Here's a search for the pressure at which Al4Sb2AsP (Pm) has a mean nearest-neighbour distance of 2.4353 Å (tolerance 0.0030 Å). All runs are CHGNet 0.3.0, done in the chgnet package. For reference, the setup only allows runs at 0, 1.5, 3 and 4.5 GPa.

The first setting tried is 0 GPa, which gives 2.4777 Å. As the value is too high and pressure usually brings the atoms closer together, the search shifts to 1.5 GPa. That run gave 2.4570 Å.

Going by a straight line through the previous two points, the target should be near 3.1 GPa. At 3 GPa, the nearest setting on offer, the result is 2.4370 Å. This one is inside the tolerance, which ends the search.